# Finding a chosen transverse speed of sound among crystals that contain zinc

Which of these 13 crystals that contain zinc has a transverse speed of sound of 3.62 km/s, within 0.08 km/s? The transverse speed of sound is calculated with rigid-ion Morse in LAMMPS 22 Jul 2025, one candidate at a time. The table below lists the volume per atom of each candidate, taken from earlier calculations.

```
candidate,structure,volume per atom (Å³)
ZnO,rock salt,9.05
MgZn6O7,Imm2,11.72
ZnCoO2,Cm,11.80
MgZnSi2O6,Cm,10.04
MgZnO2,Cm,11.84
Zn4SiGe3O12,R3,9.28
CaZn3O4,P-43m,13.12
Zn4SiSnO8,I-4,12.38
Ti2MnZnO6,R3,10.78
Mg5ZnSi2O10,C2/m,10.65
MgZn5O6,P31m,11.70
MgZnGe2O6,R3,9.83
MgTiZnSnO6,R3,10.89
```

For crystals that contain zinc, earlier results point to a simple pattern: the volume per atom and the transverse speed of sound tend to move in opposite directions. A larger volume per atom mostly means a lower transverse speed of sound, and the choice follows from that. The first candidate is Zn4SiSnO8, and its transverse speed of sound comes out as 2.54 km/s. That is below the target. Next comes MgTiZnSnO6, with a smaller volume per atom of 10.89 Å³, and it gives 3.57 km/s. That is close enough to 3.62 km/s, which makes this the crystal the search was after.